### TiSnPbC (Pmm2): pressure required for a given lattice parameter a

The aim was to find the pressure at which the lattice parameter a of TiSnPbC (Pmm2) reached 3.45 Å, within 0.01 Å. This was determined by calculations with PBE+D3(BJ) in the unnamed plane-wave code. Calculations could be carried out only at 0, 1, 2 and 3 GPa.

The run at 0 GPa came first and gave 3.49 Å. 1 GPa was tried next and gave 3.47 Å. It had been chosen because the value was too high and because pressure usually shortens the lattice parameters. A linear estimate from the last two runs gave about 2.0 GPa, and the calculation was therefore made at 2 GPa, the nearest setting, yielding 3.45 Å. The result lay within the tolerance around the target of 3.45 Å, so no further run was made.